## Looking through crystals of space group Cmmm that contain oxygen for a set value of density

Among 14 crystals of space group Cmmm that contain oxygen, we look for one with a density of 5.058 g/cm³, to within 0.100 g/cm³. Each candidate is calculated in turn, with r2SCAN+rVV10 in the unnamed code.

The table below gives the mean atomic mass of each candidate, which is known beforehand.

```
candidate    mean atomic mass (u)
Sn3PbO8                        58
WMo2O9                         43
TaVO5                          45
Ti4C3O                         30
VSnO4                          39
InMoO4                         46
Hf4C3O                         96
Ba4Zr5SnO15                    55
VRu2WO8                        47
V4C3O                          32
HfSnO4                         60
SiGeSn2O8                      39
SrCaZr2O6                      41
TiGeO4                         31
```

The choice is guided by earlier results for crystals of space group Cmmm that contain oxygen, in which those with a higher mean atomic mass mostly have a higher density. Our first calculation, for InMoO4, gives 6.366 g/cm³. That is too high, so next we take a crystal with a lower mean atomic mass: VSnO4, whose mean atomic mass is 39 u. It gives 5.958 g/cm³. Above the target, so we choose V4C3O, whose mean atomic mass of 32 u is lower, and obtain 5.923 g/cm³. Too high, so we move to a lower mean atomic mass and try Ti4C3O (30 u), which gives 5.073 g/cm³. That is within the tolerance, so the search is over.